The aim is the pressure at which LaB6 (Pm-3m) has a change in volume per atom of -3.104 %, within 0.400 %. Runs with PET-MAD-S 1.6 in UPET are used to find it. Runs are available only at 2.5, 5, 7.5 and 10 GPa.

The run at 10 GPa comes first and gives -6.933 %. With the extreme setting, the first result was too low. The search therefore continued on the one remaining side with 7.5 GPa, which gave -5.402 %. Since the target was not yet reached, the search goes further to 5 GPa, which gives -3.756 %. Still short of the target after a step in the right direction, the search moves on to 2.5 GPa: -1.964 %. Between the adjacent settings 2.5 GPa and 5 GPa, the result passes the target of -3.104 %. Both values miss the tolerance. The best available is 5 GPa, giving -3.756 %. Interpolating linearly, the target would be reached at about 4.1 GPa.

Below, each run appears in the order in which it was made.

| pressure (GPa) | change in volume (%) |
|---|---|
| 10 | -6.933 |
| 7.5 | -5.402 |
| 5 | -3.756 |
| 2.5 | -1.964 |